Tuning the maximum zone-centre phonon frequency without LO shift of NaScO2 (R-3m) by biaxial strain in the (0001) plane

The task is to find the biaxial strain in the (0001) plane at which the maximum zone-centre phonon frequency without LO shift of NaScO2 (R-3m) reaches 514.96 cm⁻¹, within 2.00 cm⁻¹. This is determined by calculations with PBEsol in Quantum ESPRESSO. Runs are limited to 0, +1.5, +3 and +4.5 %.

Run 1 at 0 % gives 529.48 cm⁻¹. The first run used a setting at one end of the range, and its result was too high. Only settings on one side of it remain, so +3 % is run next. It gives 502.44 cm⁻¹. The linear estimate is +1.6 %. The next run is therefore at +1.5 %, and it gives 515.88 cm⁻¹. This is within the tolerance, and the search ends.